The question is which of 12 crystals of two elements has a minimum direct gap of 0.95 eV, within 0.20 eV. The minimum direct gap is calculated with HSE03 in VASP, one candidate at a time. Structural relaxation preceded these calculations and used r2SCAN. The table gives the known mean atomic mass of every candidate.

```
candidate     structure  mean atomic mass (u)
Ta2O5              Cmmm                  63.1
PdP2               Pa-3                  56.1
Bi2O3              R-3c                  93.2
AlN            P4_2/mnm                  20.5
FeSe2              Pnnm                  71.3
BAs         zinc blende                  42.9
Mg2Si      antifluorite                  25.6
SiC              P6_3mc                  20.0
RuTe2              Pa-3                 118.8
AlAs           P4_2/mnm                  51.0
Si13Sn               R3                  34.6
GeO2             P6_222                  34.9
```

Earlier results for crystals of two elements show that those with a higher mean atomic mass mostly have a smaller minimum direct gap, and this guides the choice of candidates.

1. BAs comes first and gives 3.93 eV.
2. This is too high, so a crystal with a higher mean atomic mass is next: Bi2O3, with 93.2 u. It gives 3.49 eV.
3. The value is too high, which points to a higher mean atomic mass. The next candidate, RuTe2 at 118.8 u, gives 0.85 eV.

This crystal meets the target of 0.95 eV, so the search ends after three runs.